## Searching crystals of space group C2/m that contain oxygen for a target band gap

Which of 11 crystals of space group C2/m that contain oxygen has a band gap of 4.539 eV, within 0.200 eV? The band gap is calculated with r2SCAN+D3(BJ)-ATM in the unnamed code, one candidate at a time. Earlier calculations give the formation energy of each candidate:

\begin{tabular}{lr}
\hline
candidate & formation energy (eV/atom) \\
\hline
GaInAu2O4 & -1.2412 \\
Li2GaInO4 & -2.0685 \\
GaInAg2O4 & -1.3195 \\
GaInCu2O4 & -1.4005 \\
Ba6NO3F2 & -2.5740 \\
TaAlO4 & -3.2142 \\
Sr4TiSnO8 & -3.0430 \\
V2O5 & -2.2988 \\
Al2O3 & -3.3171 \\
H4C9N2O & -0.0702 \\
Ga2O3 & -2.1165 \\
\hline
\end{tabular}

Within crystals of space group C2/m that contain oxygen, earlier results indicate that the band gap is mostly smaller where the formation energy is higher. This guides which candidate comes next.

Candidate one is GaInAg2O4, at 0.865 eV.

This is too low, so the next candidate has a lower formation energy: TaAlO4, at −3.2142 eV/atom. It gives 4.678 eV.

That matches the target of 4.539 eV, so this is the crystal sought. The search ends after two runs.